Screening of crystals that contain iron for a target maximum zone-centre phonon frequency without LO shift

The task is to find, among 12 crystals that contain iron, one whose maximum zone-centre phonon frequency without LO shift equals 399 cm⁻¹ within 20 cm⁻¹. Each candidate is calculated in turn with the unnamed plane-wave code at the LDA level.

Earlier calculations have given the bulk modulus for every candidate. These values are collected below.

```
candidate          bulk modulus (GPa)
FeRuTe4 (P2/m)                    123
Al3Fe5 (Cmmm)                     227
AlFe7 (I4/mmm)                    228
FeCo (CsCl type)                  248
Mn2FeCo (Pmmm)                    255
Mn2FeNi (P4/mmm)                  323
FeRuS4 (P2/m)                     186
La2MnFeO6 (Fm-3m)                 176
V4FeCuO12 (P-1)                    40
MnFe (CsCl type)                  289
FeRuSe4 (P2/m)                    152
Mn4FeCo3 (P4/mmm)                 253
```

For crystals that contain iron, a lower maximum zone-centre phonon frequency without LO shift has mostly been found together with a higher bulk modulus in earlier results, and candidates are chosen on this basis.

For FeRuS4, the first candidate, a maximum zone-centre phonon frequency without LO shift of 492 cm⁻¹ is calculated.

Since the result is too high, a higher bulk modulus is required. The candidate Al3Fe5 (227 GPa) gives 429 cm⁻¹.

A straight line through the last two results puts the target at a bulk modulus of about 247 GPa. Of the remaining candidates, FeCo comes nearest (248 GPa) and gives 246 cm⁻¹.

A straight line through the last two results puts the target at a bulk modulus of about 230 GPa. Of the candidates left, AlFe7 comes nearest, at 228 GPa. It gives 387 cm⁻¹.

The search is ended here, since this crystal is the one sought. It was found after four runs.